### Biaxial strain in the (110) plane needed for a given volume per atom of ZnS (zinc blende)

This search looks for the biaxial strain in the (110) plane at which ZnS (zinc blende) has a volume per atom of 19.617 Å³, within 0.060 Å³. Each run uses MS-PBEl in VASP. Runs are available only at -2, -1, 0, +1 and +2 %.

Run one is at +2 % and gives 20.757 Å³. The last result was too high. The next setting was chosen on the side indicated by a known effect. That effect is that stretching a crystal usually gives it more volume. With +1 %, the value is 20.471 Å³. The last two runs, joined by a straight line, point to about -2.0 %. The next run is at -2 %, the nearest setting. It gives 19.591 Å³. With 19.591 Å³ at -2 %, the search ends. It needed three runs.

The following table gives every run from the text above. The rows follow the order of the runs.

```
strain (%)	volume per atom (Å³)
2	20.757
1	20.471
-2	19.591
```